Among 14 crystals that contain carbon, I search for a bulk modulus of 186 GPa within 9 GPa, using PBE in CP2K 2026.2 for one candidate after another.

Earlier calculations provide the formation energy for each candidate, as follows.

| candidate | formation energy (eV/atom) |
|---|---|
| HfTaC2 (P4/mmm) | -0.923 |
| SiSnC2 (I-42d) | 0.343 |
| WC (wurtzite) | 0.395 |
| TaGaC2 (R3m) | 0.225 |
| Ta3NbC4 (Pm-3m) | -0.690 |
| Ge3C5 (P-43m) | 0.718 |
| Ge2PbC3 (P3m1) | 0.912 |
| Ta2SiC (P4/mmm) | 0.055 |
| TaMo3C4 (Pm-3m) | -0.098 |
| Ge3C (Pmn2_1) | 0.455 |
| ZrTaC2 (P4/mmm) | -0.828 |
| VC (rock salt) | -0.504 |
| Ge3C (P3m1) | 0.587 |
| ReMoTe2C2 (P2/m) | 0.787 |

Among crystals that contain carbon, those with a higher formation energy have mostly shown a lower bulk modulus in earlier results. I relied on this when selecting candidates.

I start with Ta3NbC4, whose bulk modulus comes out at 321 GPa. The result is too high. I move to a higher formation energy and try TaGaC2 (0.225 eV/atom), which gives 160 GPa. From a straight line through the last two points, the target should lie at a formation energy of about 0.077 eV/atom. Among the remaining crystals, Ta2SiC at 0.055 eV/atom is closest. It gives 214 GPa. I am ending the search without a match. From the results so far and the rule that guided the search, the crystal I want should have a formation energy between 0.055 eV/atom and 0.225 eV/atom, but none of the untried candidates falls in that range. The closest result was that of TaGaC2, at 160 GPa.